The target is a band gap of 0.985 eV for Zn3GaInO6 (R3m), within 0.010 eV, and the setting to find is the strain along [0001] under uniaxial stress. The runs used PBE+D3(BJ) in CP2K 2026.2. Structure relaxation was done earlier, with PBE. Runs are possible only at -3, -1.5, 0, +1.5 and +3 %.

I started at 0 %, which gives 0.938 eV. The value lies below the target. To learn which way to go, a second run was made at +1.5 %, giving 0.883 eV. The last two runs give a linear estimate of about -1.3 %. The next run is at -1.5 %, the nearest setting, and gives 0.986 eV. So the setting is -1.5 %: it gives 0.986 eV, close enough to 0.985 eV.